**The formation energy of Ta2O5 (Cm) as a function of share of Ta replaced by Nb**

To pin down the share of Ta replaced by Nb at which Ta2O5 (Cm) had a formation energy of −2.853 eV/atom, within 0.009 eV/atom, a series of PBEsol runs was made in the unnamed plane-wave code. Only a fixed set of settings was available for the simulations: 0, 16.7, 50, 83.3 and 100 %.

Starting at 50 %, the calculation returned −2.755 eV/atom.

That was too high, and a single run could not show which way to go, so a second run followed at 16.7 %. It gave −2.817 eV/atom.

The result moved toward the target without reaching it, so the search continued to 0 %, which gave −2.849 eV/atom.

The value was within the tolerance of the target, which ended the search after three runs.

Each run mentioned above is listed here in the order in which it was done.

| share replaced (%) | formation energy (eV/atom) |
|---|---|
| 50 | −2.755 |
| 16.7 | −2.817 |
| 0 | −2.849 |